**Adjusting the biaxial strain in the (010) plane to set the density of Pd3Pt2IrGe3 (Pm)**

We want to find the biaxial strain in the (010) plane at which Pd3Pt2IrGe3 (Pm) has a density of 13.28 g/cm³, give or take 0.02 g/cm³. The runs use PET-OMat-S in UPET 0.3.1. For this question the available settings are -3, -1.5, 0, +1.5 and +3 %. Intermediate values cannot be run.

A first run at 0 % yields 13.22 g/cm³. The result so far is too low, and stretching a crystal usually lowers its density. On that basis the search continues with -3 %, which returns 13.43 g/cm³. Drawing a straight line through the last two results, we expect the target at about -0.9 %. The nearest setting we can use is -1.5 %, and it gives 13.32 g/cm³. No setting reaches the target of 13.28 g/cm³ within the tolerance. The neighbouring settings -1.5 % and 0 % give results on either side of it, but neither is close enough. The closest is -1.5 %, with 13.32 g/cm³. A straight line between the two results reaches the target at about -0.9 %.

Below, the same runs are set out in a single table, in the order in which they were carried out.

```
strain (%),density (g/cm³)
0,13.22
-3,13.43
-1.5,13.32
```